Runs with PBE in VASP 6.6.1 determine at which biaxial strain in the (100) plane the band gap of ScAl3N4 (Cm) equals 3.32 eV, within 0.02 eV. We can run calculations only at -1, 0, +1 and +2 %.

A first run at 0 % returns 3.38 eV. The value lies above the target. A single run gives no direction, so we try +2 % next and obtain 3.19 eV. From a linear estimate on the last two points, the target lies at about +0.6 %. The run at the nearest setting, +1 %, gives 3.28 eV. The target of 3.32 eV lies between the results for 0 % and +1 %, which are neighbouring settings, but neither result falls within the tolerance. The closest is +1 %, with 3.28 eV. A straight line between the two results reaches the target at about +0.6 %.